At what share of Hg replaced by Mg does the formation energy of CdHg3SeS3 (Amm2) reach -1.18 eV/atom, to within 0.04 eV/atom? This is answered with a series of PBEsol calculations in VASP 6.6.1. Runs are possible at 0, 33.3, 66.7 and 100 % and at no other setting.

We start at 66.7 %, which gives -0.86 eV/atom.

Since the value is too high and one run gives no sense of direction, 100 % is tried next. The result is -1.17 eV/atom.

This lies within the tolerance, so the search ends.